**Selection from crystals of space group P-3m1 that contain oxygen by elastic constant C44**

One candidate at a time, the elastic constant C44 of 15 crystals of space group P-3m1 that contain oxygen is calculated with MACE-MPA-0 in MACE until one comes to 101.01 GPa, within 5.00 GPa. From earlier calculations, the formation energy values are as follows.

| candidate | formation energy (eV/atom) |
|---|---|
| LuYAl2O6 | -3.428 |
| SrAl2SnO6 | -2.507 |
| AlAu2BiO4 | -1.212 |
| YInCu2O4 | -1.880 |
| MgCu2SiO4 | -1.522 |
| ZrTi2Pb3O9 | -2.476 |
| GaIn3Cu4O8 | -1.293 |
| RbAg3O2 | -0.463 |
| LuInCu2O4 | -1.939 |
| LuScAl2O6 | -3.444 |
| Sr3TiNb2O9 | -3.047 |
| Sr3HfTi2O9 | -3.366 |
| Ti4In2SiO | -0.787 |
| Cs2SiPbO4 | -1.130 |
| Ba3Zr2TiO9 | -3.325 |

Among crystals of space group P-3m1 that contain oxygen, a higher formation energy mostly goes with a lower elastic constant C44, according to earlier results. The search uses this.

1. Starting with MgCu2SiO4 gives an elastic constant C44 of 38.01 GPa.
2. Since the value is below the target, a candidate with a lower formation energy follows: Sr3TiNb2O9, at -3.047 eV/atom. Result: 97.90 GPa.

It matches the target of 101.01 GPa. Search complete after two runs.